For 10 crystals of space group P2, the question is which one has a mean nearest-neighbour distance of 1.692 Å, give or take 0.030 Å. The mean nearest-neighbour distance of each candidate is calculated in turn with r2SCAN in VASP 6.6.1.

Known values of mean atomic mass for all candidates are listed here.

| candidate | mean atomic mass (u) |
|---|---|
| HfSiGeO6 | 41.69 |
| LaScTa2O8 | 56.15 |
| ZrTiVSi6 | 39.84 |
| Ge3SnO8 | 38.72 |
| Hf3SnSe8 | 107.16 |
| ZrTaVSi6 | 54.63 |
| Hf3SnS8 | 75.89 |
| Hf2TiVO8 | 48.65 |
| SiGeSnO6 | 35.05 |
| Hf3SnO8 | 65.18 |

Among crystals of space group P2, a higher mean atomic mass has mostly gone with a larger mean nearest-neighbour distance in earlier results, and the search uses this as a guide. First in line is Ge3SnO8, with a mean nearest-neighbour distance of 1.887 Å. That is too high, so a crystal with a lower mean atomic mass comes next: SiGeSnO6, with 35.05 u. It gives 1.686 Å. This crystal is the one that was looked for, found after two runs.